**Identifying a crystal with the required density of states near the Fermi level from among crystals of space group P4/mmm that contain ruthenium**

We require a crystal, from 8 crystals of space group P4/mmm that contain ruthenium, whose density of states near the Fermi level is 1.4 states/eV per atom (tolerance 0.1 states/eV per atom). Each candidate is calculated in turn with FLEUR MaX-R8.1 at the LDA (VWN) level. Before these calculations, all structures had been relaxed using r2SCAN.

The following table gives the known mean atomic mass for every candidate.

```
candidate  mean atomic mass (u)
PtRu                      148.1
TiAlRu2                    69.2
TaRuPb2O6                  79.2
NiRu                       79.9
KScRu2O6                   38.2
TiTaRu2                   107.7
SrCaRu2O6                  42.6
TiNbRu2                    85.7
```

In crystals of space group P4/mmm that contain ruthenium, earlier calculations show the density of states near the Fermi level tending to be higher when the mean atomic mass is higher. Candidates are chosen with this in mind.

First candidate: TaRuPb2O6, giving a density of states near the Fermi level of 0.4 states/eV per atom.

The value falls short of the target. We therefore moved to TiTaRu2, whose mean atomic mass is higher at 107.7 u, and obtained 0.8 states/eV per atom.

Next comes PtRu, chosen for its higher mean atomic mass of 148.1 u because the last result was too low, and it yields 1.4 states/eV per atom.

That matches the target of 1.4 states/eV per atom, so this is the crystal being looked for.